Matching a wanted lattice thermal conductivity at 300 K within crystals of two elements

The question here is which of 10 crystals of two elements has a lattice thermal conductivity at 300 K of 71.20 W/(m K), within 3.00 W/(m K). We calculate the lattice thermal conductivity at 300 K for one candidate at a time, using PBEsol in the unnamed code. We start from the known mean atomic mass of each candidate, listed here.

| candidate | mean atomic mass (u) |
|---|---|
| IrAs2 (P2_1/c) | 114.02 |
| MgS (P4_2/mnm) | 28.18 |
| Si3N4 (P6_3/m) | 20.04 |
| MgTe (P4_2/mnm) | 75.95 |
| MgO (P4_2/mnm) | 20.15 |
| MgSe (P4_2/mnm) | 51.64 |
| Ge5Sn (Imm2) | 80.31 |
| Si7Sn (R3m) | 39.41 |
| BaO (P6_3/mmc) | 76.66 |
| HfO2 (Pca2_1) | 70.16 |

In crystals of two elements, as earlier results show, the lattice thermal conductivity at 300 K mostly decreases as the mean atomic mass becomes higher. This served as our guide in the search.

First we calculate Ge5Sn and obtain 22.05 W/(m K). The result is below the target. We therefore pick Si7Sn, whose mean atomic mass is lower at 39.41 u, and obtain 36.26 W/(m K). Too low, so we move to a lower mean atomic mass. The candidate Si3N4 has 20.04 u and gives 155.90 W/(m K). The next candidate is chosen with a straight line through the last two results, which meets the target at a mean atomic mass of about 33.75 u. This is closest to MgS (28.18 u), which gives 14.62 W/(m K). A linear estimate from the last two results gives a mean atomic mass of about 24.92 u. The closest remaining candidate is MgO, at 20.15 u. It gives 69.37 W/(m K). That matches the target of 71.20 W/(m K), and the search stops after five runs.